The task is to find the biaxial strain in the (001) plane at which Cs2TiCu2Se4 (P4_2/mcm) has a volume per atom of 25.82 Å³, within 0.04 Å³. The runs use PBEsol in GPAW. Runs can be made only at -3, -2, -1 and 0 %. Settings in between cannot be run.

A first calculation at 0 % yields 26.41 Å³.

Because stretching a crystal usually gives it more volume and the current value is too high, the next setting to try is −2 %. This yields 25.82 Å³. This lies within the tolerance. The search ends.